Our question is at what biaxial strain in the (010) plane the Fermi velocity of Al2CoNi (P2/m) reaches 3.384 ×10⁵ m/s, allowing a tolerance of 0.002 ×10⁵ m/s. To answer it, we run calculations with PBE in SIESTA. It is important to know that the atomic positions and cell shapes came from an earlier relaxation with PBEsol. Only -1.5, -0.75, 0, +0.75 and +1.5 % are available as settings for the runs, and any answer must be chosen from among them.

At -0.75 %, the starting point of the search, the result is 3.427 ×10⁵ m/s. The value is above the target. Since one run does not show the direction, we try +0.75 % next and get 3.383 ×10⁵ m/s. This is close enough to 3.384 ×10⁵ m/s to count as a match, so no further runs are needed. In total we made two runs. By interpolating between our results, we find that exactly 3.384 ×10⁵ m/s corresponds to about +0.716 %.